Finding the pressure that gives Sn (diamond) a target density

For Sn (diamond), we seek the pressure at which the density equals 5.716 g/cm³ within 0.050 g/cm³, using PET-OMat-S calculations in UPET 0.3.1. For reference, the available settings are 0, 2, 4 and 6 GPa, and no others.

The search starts at 0 GPa, with a result of 5.352 g/cm³. It is known that pressure raises the density. With the current value too low, the next setting to try is 2 GPa, which yields 5.630 g/cm³. Since the change was in the right direction but too small, we continue to 4 GPa, which yields 5.865 g/cm³. The search ends without a match. The target of 5.716 g/cm³ lies between the results for 2 GPa and 4 GPa, two neighbouring settings, but neither is within the tolerance. The closest is 2 GPa, with 5.630 g/cm³. A straight line between the two results reaches the target at about 2.7 GPa.